## The volume per atom of Al2GaP3 (I-4m2) as a function of biaxial strain in the (100) plane

The aim is to find the biaxial strain in the (100) plane that brings the volume per atom of Al2GaP3 (I-4m2) to 20.3 Å³, to within 0.1 Å³. Calculations use LDA in GPAW. Any run has to use one of -2, -1, 0, +1 and +2 %.

First, at 0 %: 20.1 Å³.

It is known that stretching a crystal usually gives it more volume. As the current value is too low, the search moves to +2 % and obtains 20.7 Å³.

From a straight line through the two latest results, the target should lie near +0.7 %. The closest setting, +1 %, gives 20.4 Å³.

The target of 20.3 Å³ is thus met within the tolerance after three runs.